**Which of the crystals of two elements meets a set minimum direct gap**

Which of 10 crystals of two elements has a minimum direct gap of 7.335 eV, within 0.200 eV? We calculate the minimum direct gap one candidate at a time with HSE06 in VASP 6.6.1.

For each candidate, the mean nearest-neighbour distance from earlier calculations is as follows.

| candidate | structure | mean nearest-neighbour distance (Å) |
|---|---|---|
| HfO2 | P4_2/nmc | 2.05 |
| Ta2O5 | C2/m | 1.87 |
| MgS | zinc blende | 2.45 |
| SiO2 | I4_1/amd | 1.75 |
| CdTe | wurtzite | 2.84 |
| SiO2 | C222_1 | 1.60 |
| Ga2O3 | R-3c | 1.93 |
| NaO | P4_2/mnm | 1.89 |
| In3Os | P4_2/mnm | 2.67 |
| SrO | rock salt | 2.58 |

The choice is guided by earlier results for crystals of two elements: where the mean nearest-neighbour distance is larger, the minimum direct gap is mostly smaller. A first run on NaO yields 4.012 eV. Too low. Moving to a smaller mean nearest-neighbour distance, we try SiO2 (C222_1) (1.60 Å) and get 7.420 eV. Here the search ends, since this is the crystal that was looked for.